Searching among crystals of space group Pm for a chosen density of states near the Fermi level

One at a time, 9 crystals of space group Pm are examined with LDA in Quantum ESPRESSO to find a crystal whose density of states near the Fermi level comes to 0.22 states/eV per atom, within 0.01 states/eV per atom. All structures entered the calculations already relaxed, the relaxation having been done with PBE+D3(BJ). The mean atomic mass is already known for each candidate and is listed in the following table.

| candidate | mean atomic mass (u) |
|---|---|
| HfMoS4 | 67.11 |
| ZrPtTe2Se2 | 116.57 |
| TaMoS4 | 67.52 |
| ZrHfTe2S2 | 98.17 |
| ReWS4 | 83.05 |
| TiMoS4 | 45.34 |
| HfVSe3S | 83.07 |
| NbMoS4 | 52.85 |
| ZrHfTe2Se2 | 113.81 |

In crystals of space group Pm, as earlier calculations show, a higher mean atomic mass mostly coincides with a lower density of states near the Fermi level. The search takes this tendency as its guide.

Calculated first, NbMoS4 has a density of states near the Fermi level of 0.48 states/eV per atom. The result exceeds the target, and the search turns to a higher mean atomic mass. The choice is ZrHfTe2S2, at 98.17 u, which yields 0.22 states/eV per atom. The result identifies this crystal as the one sought, which concludes the search.